**Search over pressure for a target lattice parameter a in CaTiO3 (cubic perovskite)**

We search for the pressure at which the lattice parameter a of CaTiO3 (cubic perovskite) reaches 3.8641 Å within 0.0020 Å, computing each run with LAK in VASP. Runs are possible only at 0, 1.5, 3 and 6 GPa, and the search therefore stays within this set.

The first run, at 1.5 GPa, gives 3.8743 Å. So far the value is too high. We know that pressure usually shortens the lattice parameters. The next run therefore uses 3 GPa and returns 3.8648 Å. That meets the tolerance, so no further run is needed.